**Finding the biaxial strain in the (0001) plane at which WMoSe4 (P-6m2) has the desired density**

Calculations with rev-vdW-DF2, run in Quantum ESPRESSO, are used to find the biaxial strain in the (0001) plane that gives WMoSe4 (P-6m2) a density of 8.499 g/cm³ within 0.020 g/cm³. Only the settings -3.6, -2.4, -1.2 and 0 % are available for runs.

The search begins at 0 %, with a result of 8.031 g/cm³. The value obtained is too low. Physically, stretching a crystal usually lowers its density. The search accordingly proceeds to -2.4 %, with a result of 8.338 g/cm³. From a straight line through the last two points, about -3.7 % is expected to meet the target. The nearest setting is -3.6 %, and it gives 8.495 g/cm³. This agrees with the target of 8.499 g/cm³ within the tolerance. The search stops.